This section traces a search for the strain along [001] under uniaxial stress at which the effective hole mass of TaNbO5 (Pmm2) equals 2.030 mₑ, within 0.007 mₑ, based on PBE calculations performed in CP2K 2026.2. No settings other than -3, -2, -1 and 0 % were considered in the runs.

At −2 %, the initial run returns 1.978 mₑ. The value lies below the target. Since one run alone cannot show the direction, we try −3 % next and obtain 1.947 mₑ.

A linear estimate from the last two results places the target near −0.3 %. We therefore run at 0 %, the closest available setting, and obtain 2.049 mₑ. A straight line through the last two runs reaches the target at about −0.6 %. The nearest available setting is −1 %, which gives 2.012 mₑ. It is not possible to reach 2.030 mₑ within the tolerance with the available settings. The two neighbouring settings −1 % and 0 % give results on either side of it, the closer being −1 % at 2.012 mₑ. Taking a straight line between them, the target would correspond to about −0.5 %.

Taken together, the runs described above are shown in the table that follows, in the order they were completed.

```
strain (%)	hole mass (mₑ)
-2	1.978
-3	1.947
0	2.049
-1	2.012
```